This memo sets out a search among 11 films that contain indium for an ionisation energy of 3.677 eV within 0.090 eV, calculating one candidate at a time with PBE in CP2K. The geometries used here are those obtained from an earlier relaxation with PBEsol.

For each candidate, the band gap from previous calculations is tabulated below.

```
candidate,crystal structure,film,band gap (eV)
In2Si2O7(110),C2/m,15.6 Å,2.405
Sc5Al3In2N10(11-20),–,"8 Å, In at the surface",0.300
YIn2Cu3O6(010),C2/m,15.2 Å,0.763
MgAlInO4(11-20),R3m,6.6 Å,1.953
AlGaInN3(010),Cm,6.5 Å,1.279
Al2InAsP2(11-20),P3m1,6.0 Å,0.441
LiInO2(100),I4_1/amd,10.8 Å,1.899
AlGaIn2O6(11-20),R-3,10.5 Å,1.446
ScIn2Cu3O6(010),C2/m,9.8 Å,0.619
MgGaInO4(11-20),R3m,6.7 Å,1.847
InSb(001),Pa-3,7.9 Å,0.507
```

Earlier results for films that contain indium show that those with a larger band gap mostly have a higher ionisation energy. This guides the choice of candidates. We began with YIn2Cu3O6(010), which gives 4.532 eV. Being too high, this points towards a smaller band gap. The candidate Sc5Al3In2N10(11-20), with a band gap of 0.300 eV, gives 3.620 eV. This crystal fits the target, and the search stops here.